### The strain along [11-20] under uniaxial stress required for a given mean nearest-neighbour distance of ZnS (P6_3mc)

For ZnS (P6_3mc), the strain along [11-20] under uniaxial stress is sought at which the mean nearest-neighbour distance equals 2.3521 Å, within 0.0008 Å. Calculations with SevenNet-l3i5, carried out in SevenNet 0.13.0, provide the answer. Calculations can be performed only at the following settings: -3, -1.5, 0, +1.5 and +3 %.

At 0 %, the starting point, the result is 2.3599 Å. The value obtained so far is too high. Since stretching a crystal usually moves its atoms apart, the next run is made at -3 %, which gives 2.3454 Å. Drawing a straight line through the two most recent results, one expects the target at roughly -1.6 %. At -1.5 %, the nearest setting to this, the value is 2.3522 Å. It agrees with the target of 2.3521 Å within the tolerance, which concludes the search.